We are looking for a crystal among 12 crystals that contain bismuth whose formation energy is -2.7387 eV/atom to within 0.0900 eV/atom. The formation energy is calculated for one candidate after another, using WC in Quantum ESPRESSO 7.5.

Here are the candidates with their mean atomic mass, which is known in advance.

```
candidate            structure  mean atomic mass (u)
NiBiO3        cubic perovskite                 63.13
AlInBiP                   P3m1                 95.44
NiBiO3                    R-3c                 63.13
LaRu2BiO6                  R32                 64.60
TaNbBi2                   Imm2                172.95
NaLiBi2O6                  R32                 54.39
CaMg2Bi2                 P-3m1                101.33
CsK2Bi                 Heusler                105.02
AlInBiAs                   R3m                106.43
Ba2BiSbCl2O4              Amm2                 74.03
CuAgPdBi                 F-43m                121.70
LaTi2BiO6                  R32                 53.96
```

Among crystals that contain bismuth, earlier results show that the formation energy is mostly higher when the mean atomic mass is higher. This guided which candidate we tried.

First we calculate CuAgPdBi, which gives 0.0566 eV/atom. The result is above the target. Following the rule of thumb, we turn to a lower mean atomic mass and try LaTi2BiO6 (53.96 u), which gives -2.7223 eV/atom. This crystal fulfils the target of -2.7387 eV/atom. It is the one we were looking for, found after two runs.